# Finding the biaxial strain in the (001) plane at which Cu2AgAu (Pmm2) reaches a target volume per atom

Which biaxial strain in the (001) plane gives Cu2AgAu (Pmm2) a volume per atom of 14.65 Å³, within 0.01 Å³? Runs with PET-MAD-S 1.6 in UPET are carried out until this is settled. Only the settings -1, -0.5, 0, +0.5 and +1 % can be used in the calculations.

At +0.5 %, the calculation yields 14.78 Å³.
It is known that stretching a crystal usually gives it more volume. With the present value too high, the search therefore continues with -0.5 %, and the result is 14.65 Å³.
Since this is within the tolerance, the search is complete.